Strain along [010] under uniaxial stress and the uniaxial stress of TaNbAsP (Pmm2)

We seek the strain along [010] under uniaxial stress at which TaNbAsP (Pmm2) has a uniaxial stress of 3.3 GPa, within 0.3 GPa. The answer comes from PBEsol calculations in Quantum ESPRESSO. Only the settings -1.6, -0.8, +0.8 and +1.6 % are available for runs.

At -0.8 %, the first run yields -1.7 GPa. The value so far is too low. It is known that more stretching needs more tensile stress. The next run therefore used +0.8 % and gave 1.7 GPa. By a linear estimate from the last two runs, the target lies near +1.55 %. The closest setting is +1.6 %. Its result is 3.4 GPa. This matches the target within the tolerance, so the search ends after three runs.